Thickness of a hydrogen-capped film with (11-20) faces required for a target ionisation energy of SiC (wurtzite)

Target: an ionisation energy of 6.15 eV for SiC (wurtzite), within 0.02 eV, set by thickness of a hydrogen-capped film with (11-20) faces. Runs use PBE0@PBE in GPAW 26.7.0. Before these calculations, each structure was relaxed with PBE. Settings other than 4.6, 6.2, 7.7 and 9.3 Å are not available.

At 9.3 Å, the first result is 6.05 eV. Since the first run, at an extreme setting, came out too low, only the settings on one side remain. Setting 7.7 Å follows and gives 6.14 eV. This meets the target within the tolerance, and no further runs are needed.